There are 10 crystals of space group P3m1 to choose from, and the goal is an effective electron mass of 1.076 mₑ within 0.030 mₑ. Candidates are calculated in turn with PBEsol in the unnamed plane-wave code.

Earlier calculations already provide the band gap of all candidates:

| candidate | band gap (eV) |
|---|---|
| ScAl2N3 | 2.942 |
| Al3As2P | 1.267 |
| Zn5CdTe5Se | 0.419 |
| ZrSi3C4 | 0.498 |
| Zn6Te3Se2S | 0.425 |
| Rb2KNb3O9 | 2.342 |
| Sc4InBAs6 | 0.298 |
| HfSi3C4 | 0.879 |
| TiSi3C4 | 1.054 |
| HfSi2SnO8 | 3.081 |

Earlier results for crystals of space group P3m1 show that those with a larger band gap mostly have a larger effective electron mass. That guides the choice of the next candidate. First up is Al3As2P. Its effective electron mass comes out at 0.318 mₑ. Too low. The next candidate is ScAl2N3, whose band gap is larger at 2.942 eV, and it gives 0.845 mₑ. That is too low, so the next pick has a larger band gap: HfSi2SnO8, with 3.081 eV. It gives 1.083 mₑ. That is within the tolerance, so this crystal is the one being looked for.